Which of 10 crystals that contain silicon has a band gap of 3.53 eV, within 0.20 eV? Band gap is calculated one candidate at a time with HSE03 in the unnamed code. Before these runs, each structure was relaxed with PBEsol. The candidates, with mean atomic mass as already known:

| candidate | structure | mean atomic mass (u) |
|---|---|---|
| SiSn3O8 | C2/m | 42.7 |
| SiGe2SnO8 | P-1 | 35.0 |
| Si3Ge | P-4m2 | 39.2 |
| Si3CO8 | C2 | 18.7 |
| Mg2SiSnO6 | R3 | 29.1 |
| Si3Ge2Sn | Cm | 58.0 |
| SiGe2Sn | I2_12_12_1 | 73.0 |
| TiPdSi | half-Heusler | 60.8 |
| MoSiSn | P3_212 | 80.9 |
| Mg2HfSiO6 | R3 | 35.1 |

The choice is guided by earlier results for crystals that contain silicon: where the mean atomic mass is higher, the band gap is mostly smaller.

Mg2SiSnO6 first: 5.08 eV.

This is too high, so a crystal with a higher mean atomic mass is taken next: Si3Ge, whose mean atomic mass is 39.2 u. It gives 0.76 eV.

The last two results, joined by a straight line, reach the target at a mean atomic mass of approximately 32.7 u. The next candidate is therefore SiGe2SnO8 (35.0 u), giving 3.48 eV.

That meets the target. The search ends with this crystal after three runs.